Calculations with r2SCAN+D3(BJ) in the unnamed code are used to find, among 8 point defects in crystals that contain platinum, one with a change in volume per atom of -1.19 % within 0.09 %. Each calculation treats a single candidate.

The distance to the site's neighbours of each candidate is known from earlier calculations and is listed in the following table.

| candidate | crystal structure | defect | mean distance to neighbours (Å) |
|---|---|---|---|
| PtS2 | CdI2 type | 16.7% V | 2.40 |
| Al4CuPt | R-3m | Ge-doped, cell of 24 atoms | 2.51 |
| PtSnSeS3 | P3m1 | I-doped, −0.8% biaxial strain in the (0001) plane, cell of 24 atoms | 3.01 |
| TiNb2PtS8 | P3m1 | Hf-doped, cell of 48 atoms | 2.52 |
| PtTeSe | P3m1 | 25% P | 2.45 |
| Pt2Sn3S10 | C2/m | Cl-doped, cell of 45 atoms | 2.74 |
| Hf2PtS6 | P-3m1 | P-doped, cell of 36 atoms | 2.54 |
| Zr3PtTe4S4 | Pm | Cl-doped, cell of 24 atoms | 2.89 |

The selection relies on a trend found earlier for point defects in crystals that contain platinum: a larger distance to the site's neighbours mostly accompanies a larger change in volume per atom.

For Ge-doped Al4CuPt, the first candidate, the calculation gives 0.02 %.

The value lies above the target. Choosing a smaller distance to the site's neighbours, the next candidate is PtS2 with 16.7% V at 2.40 Å, giving -1.23 %.

This crystal is therefore the one sought, and the search ends.